Finding the pressure that gives Al6CuIr (P-6m2) a chosen lattice parameter c

We want to find the pressure at which Al6CuIr (P-6m2) has a lattice parameter c of 7.64 Å, give or take 0.01 Å. To get there we run PBE calculations in GPAW. Keep in mind that runs are possible only at 0, 1.5, 3 and 6 GPa, and at no other setting.

We begin at 6 GPa, which gives 7.55 Å.

The result is too low. It helps to recall that pressure usually shortens the lattice parameters. Following that, we try 1.5 GPa, which gives 7.64 Å.

That is within the tolerance of the target, so the search ends here.